Calculations with LDA in CP2K 2026.2 were used to establish the share of Hg replaced by Cd at which Hg5Te4S (Imm2) attained a formation energy of -0.1843 eV/atom, with a tolerance of 0.0090 eV/atom. The grid of settings comprised 0, 20, 60, 80 and 100 % only.

Starting at 60 %, we obtained -0.3060 eV/atom. As the first result lay below the target and its dependence on the setting was not yet known, the next run was made at 0 %. This gave -0.1581 eV/atom.

A linear estimate from the last two runs placed the target near 11 %, so the next run was made at 20 %, the closest available setting. It gave -0.2021 eV/atom. The search ended without a suitable setting. The results for the neighbouring settings 0 % and 20 % bracketed the target of -0.1843 eV/atom, yet both lay outside the tolerance. Of the two, 20 % came closest, giving -0.2021 eV/atom, and a straight line between them reached the target at roughly 12 %.